**Determination of the biaxial strain in the (100) plane required for a given in-plane stress of BaCaMn2Bi4 (P4mm)**

The question is at which biaxial strain in the (100) plane the in-plane stress of BaCaMn2Bi4 (P4mm) reaches −1.1 GPa, within 0.1 GPa. It is answered by calculations with SevenNet-l3i5 in SevenNet. At settings other than -2, -1, +1 and +2 %, no runs could be done.

A first run is made at +2 %. It gives 0.9 GPa. The current result is too high, and more stretching needs more tensile stress. This fixes the side on which the next setting is chosen. At +1 % the calculation gives 0.5 GPa. A straight line through the last two runs reaches the target at about −3.0 %. The nearest available setting is −2 %, which gives −1.1 GPa. The deviation from the target is now within the tolerance, and the search is concluded.